Calculations with PBEsol in VASP are used to find the biaxial strain in the (0001) plane that brings the volume per atom of CoPtO2 (R-3m) to 10.625 Å³, within 0.050 Å³. Calculations are available only at the following settings: 0, +1.5, +3 and +4.5 %.

At 0 %, the first run yields 10.089 Å³. It is known that stretching a crystal usually gives it more volume. As the value is too low, the search moves to +3 % and obtains 10.540 Å³. Moving further in the same direction, the run at +4.5 % gives 10.771 Å³. Between the adjacent settings +3 % and +4.5 % the result passes through 10.625 Å³, but neither setting gives a value within the tolerance. The best available choice is +3 %, at 10.540 Å³. The target would be reached at about +3.6 % on a straight line between the two results.

The runs described above are listed below in the order in which they were made.

```
strain (%),volume per atom (Å³)
0,10.089
3,10.540
4.5,10.771
```